# Finding the strain along [001] under uniaxial stress that gives Al2InSb3 (Cm) its target mean nearest-neighbour distance

At which strain along [001] under uniaxial stress does the mean nearest-neighbour distance of Al2InSb3 (Cm) come to 2.700 Å, within 0.001 Å? We answer this with PET-OMAD-S runs in UPET 0.3.1. We can run the calculations only at 0, +1.5, +3 and +4.5 %.

The run at +1.5 % gives 2.691 Å.

We know that stretching a crystal usually moves its atoms apart. With the value too low, the next setting is +3 %, and it returns 2.696 Å.

Drawing a straight line through the last two points puts the target near +4.2 %. At +4.5 %, the nearest option, we obtain 2.700 Å.

That lies close enough to 2.700 Å, and the search ends after three runs.